In this part we want to find which of 11 crystals of space group R-3m has a longitudinal speed of sound of 4.906 km/s, within 0.200 km/s. The longitudinal speed of sound is calculated for one candidate at a time with r2SCAN in VASP 6.6.1.

From earlier calculations we already know the volume per atom for every candidate. These values are shown here:

```
candidate,volume per atom (Å³)
MgCd,21.67
SiSn,27.08
LaTlTe2,38.31
GaIn3H12,15.58
YSc2GaN4,11.72
Zr2AlB6,9.80
YSc2InN4,12.55
InSbTe2,32.09
ZrTaC2,12.01
YSc2AlN4,11.43
Y3InN4,14.14
```

To pick candidates, we used a trend from earlier results for crystals of space group R-3m. There, a larger volume per atom mostly comes with a lower longitudinal speed of sound.

1. First we calculated Y3InN4: 6.952 km/s.
2. The value is above the target, so we picked MgCd, which has a larger volume per atom (21.67 Å³). Its result is 3.625 km/s.
3. Drawing a straight line through the two latest results, we expect the target near a volume per atom of 18.77 Å³. The closest remaining candidate is GaIn3H12 at 15.58 Å³, which gives 4.678 km/s.

That is where we had to stop. Our results and the search rule point to a volume per atom somewhere between 14.14 Å³ and 15.58 Å³, and none of the candidates left on the list sits in that range. GaIn3H12 came closest, with 4.678 km/s.